# The Fermi velocity of crystals of two elements and a search for a target value

We have 11 crystals of two elements to choose from. We want one with a Fermi velocity of 4.6 ×10⁵ m/s, give or take 0.2 ×10⁵ m/s. Each candidate is calculated in turn with PBE in Elk. The structures used here come from an earlier relaxation with PBE+D3(BJ).

Each candidate comes with a known mean atomic mass, listed here:

```
candidate  structure  mean atomic mass (u)
IrTe2      CdI2 type                   149
TiS2       CdI2 type                    37
NbS2             R3m                    52
PtSe2      CdI2 type                   118
TiSe2      CdI2 type                    69
PtBi2         I4/mmm                   204
NiTe2      CdI2 type                   105
GeSe2      CdI2 type                    77
TiS2           P-3m1                    37
PtTe2      CdI2 type                   150
PtSn2         I4/mmm                   144
```

Earlier results give us a rule of thumb for crystals of two elements. When the mean atomic mass is higher, the Fermi velocity is mostly higher too. This guides which candidate we try.

We start with PtSn2. The result is 8.5 ×10⁵ m/s. Too high. The next candidate should have a lower mean atomic mass. We choose TiS2 (CdI2 type), whose mean atomic mass is 37 u, and get 3.4 ×10⁵ m/s. The linear estimate from the last two results is a mean atomic mass of about 62 u. TiSe2, at 69 u, is the nearest one left. Its result is 4.2 ×10⁵ m/s. From the last two results, a straight line points to a mean atomic mass of roughly 85 u. We take GeSe2, with 77 u, as the closest. It gives 3.3 ×10⁵ m/s. For GeSe2, the value went the wrong way. The rule of thumb did not hold here. The mean atomic mass is only part of the story, so we continue. We are below the target. So we look for a higher mean atomic mass. PtSe2, at 118 u, gives 4.7 ×10⁵ m/s. The search is over after five runs: this crystal is the one we were looking for.